Among 12 crystals of three elements, we look for one whose minimum direct gap lies within 0.100 eV of 0.444 eV. The calculations use VASP 6.6.1 at the r2SCAN+rVV10 level, one candidate at a time. Before these calculations, all structures had been relaxed with r2SCAN.

For all candidates, the mean atomic mass is available in advance:

```
candidate         structure  mean atomic mass (u)
BaAu2S2              I4/mmm                   119
HfSi2N4                Imma                    42
Sr2TiO4              I4/mmm                    41
TaNbS5               P2_1/m                    62
Hf3SnO8               P-43m                    65
LiSbS3                  R3c                    45
HfSi3C4                P3m1                    39
CsTaS3               P6_3mc                    82
SnPb3Te4             P4/mmm                   156
Sr4As2O              I4/mmm                    74
NbAlO4                 C2/m                    31
SnPbO3     cubic perovskite                    75
```

Among crystals of three elements, a higher mean atomic mass has mostly gone with a smaller minimum direct gap in earlier results. The search uses this to decide which candidate to try.

We begin with HfSi2N4, which gives 1.132 eV. Too high. The next choice is TaNbS5, whose mean atomic mass of 62 u is higher, and it yields 1.229 eV. This goes against expectation: TaNbS5 brings the value further from the target, so factors other than the mean atomic mass play a part. The search proceeds. Since the value is too high, SnPbO3 is tried next because of its higher mean atomic mass of 75 u. Its result is 3.218 eV. Against the rule of thumb, SnPbO3 takes the value further from the target. Clearly the mean atomic mass is not all that matters, and the search goes on. As the value exceeds the target, a crystal with a higher mean atomic mass is chosen next. This is BaAu2S2, at 119 u, and the result is 0.430 eV. This crystal meets the target of 0.444 eV, which concludes the search after four runs.